## Screening films that contain niobium for a wanted density of states near the Fermi level

We have 12 films that contain niobium and want the one whose density of states near the Fermi level is 0.686 states/eV per atom, within 0.030 states/eV per atom. Each candidate gets its own PBEsol calculation in the unnamed code, one after another. The earlier calculations give us the mean nearest-neighbour distance of every candidate, as the table shows:

| candidate | crystal structure | film | mean nearest-neighbour distance (Å) |
|---|---|---|---|
| Ta2NbSi2Ge4(001) | – | 13 Å, Ge at the surface | 2.6101 |
| Nb8Ru(101) | I4/mmm | 9.2 Å | 2.6407 |
| Zr2NbC2N(10-10) | P-3m1 | 8.4 Å | 2.1393 |
| Nb2W(001) | I4/mmm | 19.4 Å | 2.7491 |
| ZrNbN2(11-20) | P-6m2 | 9.1 Å | 2.1335 |
| Zr3Nb2C5(110) | – | 8 Å, Nb at the surface | 2.2146 |
| Nb8In(110) | I4/mmm | 6.9 Å | 2.7663 |
| TaNb3V2C6(100) | C2/m | 4.6 Å | 2.0789 |
| ZrTiNbN3(010) | Imm2 | 6.6 Å | 2.1082 |
| ZrTaNb2N4(11-20) | P3m1 | 7.5 Å | 2.0988 |
| Ta2NbW5(100) | I4/mmm | 4.5 Å | 2.6204 |
| TiNbCN(11-20) | R3m | 6.1 Å | 2.0385 |

What guides the choice is a trend in earlier results for films that contain niobium: where the mean nearest-neighbour distance is larger, the density of states near the Fermi level is mostly higher too. The first candidate is ZrTiNbN3(010), with a density of states near the Fermi level of 0.405 states/eV per atom. We're below the target, so we pick Zr3Nb2C5(110), whose mean nearest-neighbour distance of 2.2146 Å is larger. That gives 0.453 states/eV per atom. A straight line through the last two results puts the target at a mean nearest-neighbour distance of about 2.7311 Å. Among the candidates left, Nb2W(001) comes nearest with 2.7491 Å, and it gives 1.054 states/eV per atom. The result is too high, so a crystal with a smaller mean nearest-neighbour distance comes next: Ta2NbSi2Ge4(001), with a mean nearest-neighbour distance of 2.6101 Å. It gives 0.679 states/eV per atom. So the search stops here, since this crystal is the one we were after, found after four runs.